**Tuning the volume per atom of Al2GaAs2P (I-4m2) through the biaxial strain in the (001) plane**

We searched for the biaxial strain in the (001) plane that gave Al2GaAs2P (I-4m2) a volume per atom of 22.25 Å³, within 0.03 Å³. The calculations used r2SCAN in VASP. We could run the calculations at 0, +1, +2 and +3 % and at no other settings.

The search began at +2 %, which gave 22.45 Å³. So far the result was too high. It is known that stretching a crystal usually gives it more volume. That pointed to 0 % as the next setting. The run gave 22.00 Å³. We drew a straight line through the last two results. It hit the target near +1.1 %. We ran the closest setting, +1 %, and got 22.23 Å³. That fell within the tolerance. No further run was needed.